**The pressure that gives InSi (I-4m2) a chosen density**

For InSi (I-4m2), the aim is to locate the pressure at which the density equals 5.863 g/cm³ within 0.008 g/cm³. The runs below were done with PBEsol in GPAW. For this question the available runs cover 0, 0.5, 1, 1.5 and 2 GPa only.

At 0 GPa, the starting point, the calculation yields 5.787 g/cm³. So far the result is too low. It is known that pressure raises the density, so 0.5 GPa is the natural next step, and it gives 5.827 g/cm³. A linear estimate from the last two results puts the target near 0.95 GPa, so the next run is at 1 GPa, the closest setting available, and gives 5.867 g/cm³. With this the result falls inside the tolerance, so no further runs are needed.